At which biaxial strain in its plane does the band gap of Sn2TeSe (single layer) come to 1.869 eV, to within 0.030 eV? This question is addressed through evGW0@r2SCAN calculations carried out in VASP. The structures used here were relaxed beforehand with HSE06. Calculations can be carried out only at the following settings: -1, 0, +1 and +2 %.

The initial run was made at 0 % and produced 1.707 eV. The result lies below the target. Since one run alone does not indicate the direction of change, a further calculation was performed at -1 %. It gave 1.460 eV.

A straight line through the last two runs reaches the target at about +0.7 %. The nearest available setting is +1 %, which gave 1.862 eV. The search is therefore complete, having required three runs in total.